In this exercise, we look for the pressure at which K2TeBrF6 (Fm-3m) has a volume per atom of 21.53 Å³, to within 0.20 Å³. The calculations use r2SCAN in VASP. In this exercise, calculations are limited to 0, 1, 2, 3 and 4 GPa.

We start at 1 GPa and get 22.36 Å³.

At this point the result is too high, and pressure lowers the volume per atom. The search therefore continues with 3 GPa, which yields 20.80 Å³.

Drawing a straight line through the last two results, we expect the target at about 2.1 GPa. We run at the closest available setting, 2 GPa, and get 21.49 Å³.

That is close enough to the target of 21.53 Å³, and we stop after three runs.

For reference, the following table collects every run from this section in the order they were done.

```
pressure (GPa)  volume per atom (Å³)
1                              22.36
3                              20.80
2                              21.49
```